### Minimum direct gap across a set of crystals of three elements

Among 9 crystals of three elements, a crystal with a minimum direct gap within 0.100 eV of 2.715 eV is sought. Each candidate is calculated in turn with WC, using GPAW. The geometries were taken from an earlier relaxation with PBE.

The table below gives the known mean atomic mass of every candidate.

```json
[
  {"candidate": "ZrHfO4", "structure": "I4_1/a", "mean atomic mass (u)": 55.6},
  {"candidate": "Zn6Te5S", "structure": "Cm", "mean atomic mass (u)": 88.5},
  {"candidate": "CsCu3S2", "structure": "P-3m1", "mean atomic mass (u)": 64.6},
  {"candidate": "CaSO4", "structure": "F-43m", "mean atomic mass (u)": 22.7},
  {"candidate": "RbFeTe2", "structure": "C2/c", "mean atomic mass (u)": 99.1},
  {"candidate": "SrSnO3", "structure": "cubic perovskite", "mean atomic mass (u)": 50.9},
  {"candidate": "Zn2SeS", "structure": "P3m1", "mean atomic mass (u)": 60.4},
  {"candidate": "Bi2TeS2", "structure": "I4_1md", "mean atomic mass (u)": 121.9},
  {"candidate": "LiBiO2", "structure": "P6_3/mmc", "mean atomic mass (u)": 62.0}
]
```

Earlier results for crystals of three elements show that those with a higher mean atomic mass mostly have a smaller minimum direct gap. This trend guides the choice of candidates.

For the first candidate, Zn2SeS, the minimum direct gap comes out as 1.237 eV.

This is too low, so a crystal with a lower mean atomic mass is next: CaSO4, with a mean atomic mass of 22.7 u. It gives 5.202 eV.

Joining the last two results by a straight line gives about 46.3 u as the mean atomic mass for the target. SrSnO3, with 50.9 u, is nearest among those left and gives 1.709 eV.

After three runs, the search was closed without finding the sought crystal. The results indicate that a match requires mean atomic mass from 22.7 u to 50.9 u. None of the candidates not yet computed lies within these bounds. The best result was 1.709 eV, obtained for SrSnO3.